To find which of 11 crystals of space group Cm reaches a maximum zone-centre phonon frequency without LO shift of 260.57 cm⁻¹ within 20.00 cm⁻¹, calculations with PBEsol in VASP 6.6.1 are made candidate by candidate.

Earlier calculations provide the bulk modulus for every candidate, as collected in the following table.

| candidate | bulk modulus (GPa) |
|---|---|
| Ga2InAsP2 | 73 |
| Ga3InSbAs3 | 60 |
| CsGeI2Br | 14 |
| Al5SbAs3P | 70 |
| Al2Se2S | 32 |
| AlIn2As2P | 65 |
| GaIn2As2P | 63 |
| Al2InAsP2 | 75 |
| Sc2SiGeO7 | 149 |
| Sc5AlN6 | 174 |
| Al2SbAs | 73 |

Earlier results for crystals of space group Cm show that those with a higher bulk modulus mostly have a higher maximum zone-centre phonon frequency without LO shift, which guides the choice among these candidates.

The search starts with Ga2InAsP2, which gives 363.64 cm⁻¹. That is too high, so a crystal with a lower bulk modulus comes next: Ga3InSbAs3, whose bulk modulus is 60 GPa. It gives 258.60 cm⁻¹. Since this is within the tolerance of the target value, this crystal is the one that was looked for, found after two runs.